### Finding the pressure that brings Tl (hcp) to a chosen density

We look for the pressure that brings the density of Tl (hcp) to 11.74 g/cm³, within 0.06 g/cm³, using r2SCAN calculations in VASP 6.6.1. Only the settings 0, 1.5, 3 and 4.5 GPa are available for calculation.

We start at 0 GPa and obtain 11.22 g/cm³.

So far the result is too low, and physics points the way: pressure raises the density. The search therefore tries 1.5 GPa and obtains 11.71 g/cm³.

That is within the tolerance, so the search stops here.